For TiWO5 (Pmn2_1), the strain along [010] under uniaxial stress is sought at which the mean nearest-neighbour distance equals 1.806 Å to within 0.001 Å. Each run uses PET-OMAD-S in UPET 0.3.1. The available settings are limited to -2, -1, 0, +1 and +2 %.

The search begins at 0 %, with a result of 1.809 Å.

The result is too high. With only one point the direction is unknown, so the next run is at -2 %, giving 1.822 Å.

This step was in the wrong direction. Going to +2 %, on the opposite side, gives 1.802 Å.

Drawing a straight line through the last two results gives about +1.2 % for the target. We use +1 %, the nearest available setting, and obtain 1.806 Å.

This meets the target of 1.806 Å within the tolerance, and no further runs are needed.

All runs from this section are summarized below in chronological order.

```
strain (%),mean nearest-neighbour distance (Å)
0,1.809
-2,1.822
2,1.802
1,1.806
```